## Tuning the volume per atom of CuSnO2 (P4mm) by varying the biaxial strain in the (001) plane

To find the biaxial strain in the (001) plane at which CuSnO2 (P4mm) has a volume per atom of 15.75 Å³ (within 0.02 Å³), I ran rev-vdW-DF2 calculations in CP2K. We can run the calculations at -3.6, -2.4, -1.2 and 0 % and at no other setting.

Starting at −1.2 %, the result is 16.05 Å³.

So far the value is too high. The next setting follows from the fact that stretching a crystal usually gives it more volume, which points to −2.4 %. Its result is 15.86 Å³.

The straight line through the two most recent points crosses the target at about −3.1 %. Running at −3.6 %, the nearest option, gives 15.74 Å³.

With this result inside the tolerance, the search is complete after three runs.